The question is which strain along [001] under uniaxial stress gives BiSbAs2O8 (Pm) a volume per atom of 15.24 Å³, to within 0.01 Å³. I answered it with rVV10 calculations in the unnamed plane-wave code. Runs are only available at 0, +1, +2 and +3 %.

Starting at 0 %: 15.08 Å³.
So far the result is too low. Because stretching a crystal usually gives it more volume, the setting moves to +1 %, which gives 15.16 Å³.
A linear estimate from the last two runs points to about +2.0 %, so I ran the nearest setting, +2 %: 15.24 Å³.
That meets the target of 15.24 Å³ within the tolerance, so no further runs are needed.